At which strain along [0001] under uniaxial stress does the minimum direct gap of Mg2PbI6 (R3m) equal 2.61 eV, within 0.01 eV? LDA calculations in CP2K are used to answer this. Structural relaxation had been carried out beforehand with PBE+D3(BJ). Runs are available at -2.4, -1.6, -0.8 and 0 % and at no intermediate or further settings.

At 0 %, the first calculation gives 2.68 eV.

The first run used a setting at one end of the available range, and the result was too high. Only settings on one side are therefore left, and -0.8 % was run next. It gave 2.65 eV.

The straight line through the two most recent results crosses the target at about -1.87 %. At -1.6 %, the nearest setting available, the result is 2.61 eV.

The result is within the tolerance, which ends the search. In total, three runs were needed.